At which biaxial strain in the (001) plane would the minimum optical phonon frequency of CoSn2 (I4/mcm) come to 105.95 cm⁻¹, within 0.60 cm⁻¹? We answered this with PBEsol runs in the unnamed code. Runs were possible only at -1.5, 0, +1.5 and +3 %.

The search began at 0 %, with a result of 104.17 cm⁻¹. The result fell short of the target. To find the direction, a second run followed at +1.5 %, which gave 102.26 cm⁻¹. A straight line through the last two runs reached the target at about -1.4 %. The nearest available setting was -1.5 %, which gave 105.58 cm⁻¹. The value was within the tolerance, which ended the search.